# Finding the strain along [0001] under uniaxial stress that gives Sn3Se5S (P3m1) a chosen band gap

This section searches for the strain along [0001] under uniaxial stress that brings the band gap of Sn3Se5S (P3m1) to 0.382 eV, to within 0.010 eV, using PBE+D3(BJ) calculations in GPAW. Only the settings -4.5, -3, -1.5 and 0 % are available for runs.

The result of the first run, at -3 %, is 0.294 eV.

The value is below the target, and a single run does not show which way to go. A second run at -4.5 % gives 0.197 eV.

A linear estimate from the last two results places the target near -1.6 %, so the next run is at -1.5 %, the closest setting. It gives 0.384 eV.

This is within the tolerance of the target, so the search ends after three runs.

For reference, all of these runs are collected in the following table in the order they were carried out.

```
strain (%)  band gap (eV)
-3                  0.294
-4.5                0.197
-1.5                0.384
```